Searching among crystals that contain gallium for a crystal with a chosen mean nearest-neighbour distance

The aim is to find which of 12 crystals that contain gallium has a mean nearest-neighbour distance of 2.572 Å, within 0.020 Å, calculating one candidate at a time with vdW-DF3-opt1 in Quantum ESPRESSO.

Below, each candidate is listed with its known mean atomic mass.

| candidate | structure | mean atomic mass (u) |
|---|---|---|
| AlGa3Bi3N | Pmm2 | 110 |
| AlGa3Bi3P | Pmm2 | 112 |
| AgGaS2 | R3m | 60 |
| GaAlAs2 | I-42d | 62 |
| GaInSbAs | Pmc2_1 | 95 |
| GaCu7 | Fm-3m | 64 |
| GaN | P4_2/mnm | 42 |
| GaAs | zinc blende | 72 |
| GaB2SbP2 | P3m1 | 46 |
| GaN | NiAs type | 42 |
| Ga2TeSeS | Cc | 76 |
| Al3GaOs2 | C2 | 89 |

For crystals that contain gallium, earlier results indicate that mean nearest-neighbour distance is mostly larger where mean atomic mass is higher. The search uses this to pick candidates.

The search begins with GaN (NiAs type), which gives 2.136 Å. Too low. Next is Al3GaOs2, whose mean atomic mass of 89 u is higher, with a result of 2.584 Å. That matches 2.572 Å closely enough, so the search stops after two runs.